Locating the pressure at which TiAl (P4/mmm) attains a given density

The aim was to find the pressure for which TiAl (P4/mmm) has a density of 4.179 g/cm³, to a tolerance of 0.010 g/cm³. Calculations were carried out with PBEsol in GPAW. Runs are available at 0, 2, 4, 6 and 8 GPa and at no other settings.

An initial calculation at 0 GPa returned 3.935 g/cm³. It is known that pressure raises the density. With the current value too low, the search moved to 2 GPa, where the result was 3.998 g/cm³.

From a linear estimate through the last two runs, the target should be reached at roughly 7.7 GPa. At 8 GPa, the closest accessible setting, the value was 4.173 g/cm³. With this value inside the tolerance, the search was concluded.